### Finding the strain along [001] under uniaxial stress that gives Ti3Sn (Cu3Au type) its wanted uniaxial stress

We ask at which strain along [001] under uniaxial stress the uniaxial stress of Ti3Sn (Cu3Au type) reaches −0.300 GPa, within 0.060 GPa, and answer this with calculations using SevenNet-l3i5 in SevenNet. We restrict the runs to -1.5, -0.75, +0.75 and +1.5 %, and no intermediate settings are computed.

The first run, at +1.5 %, gives 0.605 GPa. The current result is too high, and more stretching needs more tensile stress. The next run therefore uses −0.75 % and yields −0.274 GPa. The search ends at −0.75 %, where −0.274 GPa meets the target after two runs.